Among 13 crystals that contain copper, we seek one whose formation energy equals −1.57 eV/atom within 0.06 eV/atom. The formation energy is computed with rev-vdW-DF2 in VASP, for a single candidate per run. We already know the mean atomic mass of all candidates, as listed here.

| candidate | structure | mean atomic mass (u) |
|---|---|---|
| Cu7GeO8 | Cm | 40.3 |
| CdCu2GeTe4 | I-42m | 102.8 |
| Ga2CuSiO6 | P-6m2 | 32.7 |
| CuO2 | Cmcm | 31.8 |
| FeCuCl4 | C2/m | 43.5 |
| CuI2 | C2/m | 105.8 |
| MnCuTeSe | Pmm2 | 81.3 |
| CdCuAgGeTe4 | I-4 | 108.4 |
| Cu2SBr2 | Pmmm | 63.8 |
| CuSnO2 | Pmm2 | 53.6 |
| Zn3Cu2Cl2O4 | I4/mmm | 41.6 |
| Cu2ZnSnSe4 | P4mm | 78.4 |
| Mg2CdCuO4 | P4mm | 36.1 |

Earlier results for crystals that contain copper show that those with a higher mean atomic mass mostly have a higher formation energy. This guides the choice of the next candidate. For CuSnO2, the first candidate, the formation energy is −0.96 eV/atom. The result is above the target. We therefore choose a candidate with a lower mean atomic mass, namely Ga2CuSiO6 (32.7 u), and obtain −1.76 eV/atom. Joining the two latest results by a straight line, we expect the target near a mean atomic mass of 37.7 u. We take Mg2CdCuO4, whose mean atomic mass of 36.1 u is nearest, and obtain −1.61 eV/atom. This crystal is therefore the one we were looking for, and the search ends after three runs.